We determine the share of P replaced by Sb at which LaP (rock salt) has a density of 6.347 g/cm³. The tolerance is 0.060 g/cm³. Calculations use PET-OMAD-S as implemented in UPET. Calculations are available only at 0, 25, 50, 75 and 100 %.

Our first run uses 0 % and returns 5.238 g/cm³. Starting from the end of the range gives a value that falls short of the target. All remaining settings lie on one side. The next choice is 25 %, giving 5.554 g/cm³. The change moved toward the target but fell short. The next run goes further, to 75 %. This yields 6.114 g/cm³. A straight line through the last two runs reaches the target near 96 %. The nearest available setting is 100 %. It gives 6.339 g/cm³. The search is complete after four runs, as this result lies within the tolerance.